Using HSE06+D3(BJ) in VASP, I calculate the band gap of 10 crystals of space group Cm one at a time until one gives 0.79 eV within 0.04 eV. All structures come from an earlier relaxation with PBE+D3(BJ). I already have the mean atomic mass for every candidate, as listed here.

| candidate | mean atomic mass (u) |
|---|---|
| Bi3SbTe6 | 151 |
| Sb4Te3S3 | 97 |
| Bi2As2Te3Se3 | 119 |
| Sn3Se2S4 | 71 |
| BiSbS3 | 85 |
| CdSn5O6 | 67 |
| In2TeSe | 109 |
| In4TeSe2S | 97 |
| In2SeS | 85 |
| Bi2Sb2Te3Se3 | 128 |

Among crystals of space group Cm, those with a higher mean atomic mass have mostly shown a smaller band gap in earlier results. I relied on this when selecting candidates. My first calculation is for Sn3Se2S4 and gives 1.64 eV. The result is too high. I move to a higher mean atomic mass and try Bi2As2Te3Se3 (119 u), which gives 0.19 eV. To bring the value up, I pick BiSbS3, with a lower mean atomic mass (85 u), and get 0.82 eV. This is the crystal I was looking for.